**Finding the biaxial strain in the (001) plane at which Cs2CdPbBr6 (Fm-3m) reaches a target strain normal to the plane**

To locate the biaxial strain in the (001) plane at which Cs2CdPbBr6 (Fm-3m) attains a strain normal to the plane of -0.527 % within 0.100 %, we performed PBEsol calculations in Quantum ESPRESSO at several settings. The setup permits computations at -2, -1, +1 and +2 %, and no further settings are included in the series.

Starting at -1 %, we obtain 0.551 %.
As the current result is too high and a crystal that is stretched in a plane usually gets thinner across it, the search continues on the side this indicates, with +2 %. That run gives -1.018 %.
From a straight line through the last two points, the target should lie at about +1.1 %. The closest setting that can be used is +1 %, which yields -0.522 %.
That is close enough to the target, so the search stops at this point, having taken three runs.